Tuning the density of Ti2ZnSn (Pmmm) by pressure

The aim is to find the pressure that gives Ti2ZnSn (Pmmm) a density of 7.033 g/cm³, to within 0.020 g/cm³. Runs with PBEsol in the unnamed plane-wave code settle the question. Runs are available only at the following settings: 0, 1.5, 3, 4.5 and 6 GPa.

The search starts at 0 GPa, which gives 6.954 g/cm³.

So far the result is too low. It is known that pressure raises the density, which points the search toward 3 GPa. That run gives 7.124 g/cm³.

A straight line through the last two runs reaches the target at about 1.4 GPa. The nearest available setting is 1.5 GPa, which gives 7.041 g/cm³.

That is within the tolerance, so the search ends here.

Each run described above appears in the table below, in the order in which it was carried out.

| pressure (GPa) | density (g/cm³) |
|---|---|
| 0 | 6.954 |
| 3 | 7.124 |
| 1.5 | 7.041 |